Candidate selection for a required minimum direct gap among crystals that contain indium

The task is to find which of 9 crystals that contain indium has a minimum direct gap of 2.430 eV, to within 0.100 eV. The minimum direct gap is calculated for one candidate at a time with HLE16 in VASP. The geometries used here are those obtained from an earlier relaxation with r2SCAN.

Known values of mean atomic mass for the candidates are as follows.

```
candidate   structure  mean atomic mass (u)
In6SbAsP4        C222                 84.12
AlIn3O6            R3                 46.74
In2O3            R-3c                 55.53
YIn3O6             R3                 52.94
Al2Ga3InN6      P-4m2                 38.50
ScIn3O6            R3                 48.54
InN          wurtzite                 64.41
GaIn3O6            R3                 51.02
In5As3P2          R3m                 86.08
```

Earlier results for crystals that contain indium show that those with a higher mean atomic mass mostly have a smaller minimum direct gap. This guides the choice of candidates. First candidate: YIn3O6, giving a minimum direct gap of 3.151 eV. The value exceeds the target. We therefore moved to InN, whose mean atomic mass is higher at 64.41 u, and obtained 0.617 eV. From the last two results, a linear estimate puts the target at a mean atomic mass of roughly 56.20 u. Among those left, In2O3 is nearest with 55.53 u. It yielded 2.356 eV. That matches the target of 2.430 eV, so this is the crystal being looked for.